**Selecting the isotropic strain for a given volume per atom in WO3 (P4/nmm)**

The aim is to determine the isotropic strain at which the volume per atom of WO3 (P4/nmm) reaches 13.2 Å³ to within 0.1 Å³. The question is addressed through calculations with PBE in the unnamed code. Runs were possible at -2.67, -0.7, 0 and +1.72 % only, and the discussion below is confined to these settings.

The first calculation, at 0 %, gives 14.3 Å³. At -2.67 %, the calculation gives 13.2 Å³. This setting was selected because the preceding value was too high and because a stretched lattice has more volume per atom. As this value is within the tolerance of the target, the search is concluded, having required two runs in total.